At what strain along [111] under uniaxial stress does the band gap of GaIn3P4 (P-43m) come to 0.77 eV, within a tolerance of 0.01 eV? Calculations with PBE+D4 in CP2K 2026.2 are used to find out. Structural relaxation was done separately, with PBEsol, prior to the calculations reported here. For this question the available runs cover -3, -2, -1 and 0 % only.

The search begins at 0 %, where the result is 0.82 eV. Too high at the extreme setting, so the next run moves inward. At -1 % the result is 0.80 eV. The last step went the right way but not far enough, so the next run is at -3 %, further on, and gives 0.73 eV. A straight line through the last two runs reaches the target at about -1.9 %. The nearest available setting is -2 %, which gives 0.77 eV. The result lies within the allowed deviation from the target, so the search ends after four runs.